## How the band gap of Ba2HfTiO6 (P4/mmm) responds to pressure

The target is a band gap of 1.817 eV for Ba2HfTiO6 (P4/mmm), with a tolerance of 0.006 eV. The setting varied is the pressure. Each run uses PBE in VASP. The set of possible settings was limited to 0, 2.5, 5 and 10 GPa.

We begin at 0 GPa. The result is 1.752 eV. Since the first setting lies at one end of the range, a result that is too low leaves only one side open. The search moves to 5 GPa. This run gives 1.821 eV. This value meets the target of 1.817 eV within the tolerance. The search is complete.